We looked for the strain along [1-100] under uniaxial stress that brings the volume per atom of LaIr3 (R-3m) to 18.234 Å³ (tolerance 0.008 Å³), calculating with PBEsol in VASP. Only 0, +1, +2 and +3 % can be used as settings for the runs.

The first run, at 0 %, gives 18.148 Å³.

Stretching a crystal usually gives it more volume, as is well established. With the value too low, the search moves to +2 % and obtains 18.238 Å³.

That is within the tolerance of the target, so the search stops here.

An interpolation puts exactly 18.234 Å³ at about +1.91 %.